Which of the 11 crystals of space group Pmn2_1 has an effective hole mass of 2.2 mₑ, within 0.1 mₑ, is found by calculating candidates in turn with SCAN in VASP 6.6.1.

Earlier calculations give the band gap for each candidate, as listed below.

| candidate | band gap (eV) |
|---|---|
| ZrSiO4 | 3.1 |
| Al2SbAs | 1.1 |
| In2AsP | 0.4 |
| GaAgHg2S4 | 0.5 |
| TaNbO5 | 2.7 |
| TaVO5 | 1.9 |
| Ga2AsP | 1.1 |
| Al2AsP | 2.0 |
| TiSiO4 | 2.0 |
| SnSiO4 | 2.8 |
| InBAsP | 0.5 |

Earlier results for crystals of space group Pmn2_1 show that those with a larger band gap mostly have a larger effective hole mass. This guides the choice of the next candidate.

For GaAgHg2S4, the first candidate, the calculated effective hole mass is 0.2 mₑ.

Too low. Next is a crystal with a larger band gap, namely TaNbO5 (2.7 eV), which gives 2.2 mₑ.

This crystal meets the target 2.2 mₑ within the tolerance, so it is the one sought. The search ends after two runs.